Finding the pressure that gives KTaSO2 (P4/mmm) a target mean nearest-neighbour distance

The task was to determine at which pressure KTaSO2 (P4/mmm) has a mean nearest-neighbour distance of 2.23 Å to within 0.01 Å. I answered it with PBE runs in ABINIT 10.8.3. In this setup, runs are possible only at 0, 5, 10, 15 and 20 GPa.

I began with a run at 5 GPa, which gave 2.25 Å.

At this point the result is too high. I know that pressure usually brings the atoms closer together, so the next setting to try is 15 GPa. It gave 2.21 Å.

A straight line through the last two runs reaches the target at about 10.0 GPa. The nearest available setting is 10 GPa, which gave 2.23 Å.

The result lies within the tolerance of the target, so no further runs are needed.